The task was to set the strain along [110] under uniaxial stress so that TaNi2 (I4/mmm) had a density of 12.79 g/cm³, within 0.01 g/cm³. Calculations with PBEsol in VASP 6.6.1 answered it. We could run the calculations at -1, 0, +1 and +2 % and at no other settings.

At −1 %, the first run gave 13.00 g/cm³. So far the result was too high. It is known that stretching a crystal usually lowers its density. That pointed to +1 % as the next setting. The run gave 12.86 g/cm³. From the last two runs, a straight line gave about +2.0 %. We took +2 %, the closest available. It gave 12.79 g/cm³. The result was close enough to the target of 12.79 g/cm³. The search ended after three runs.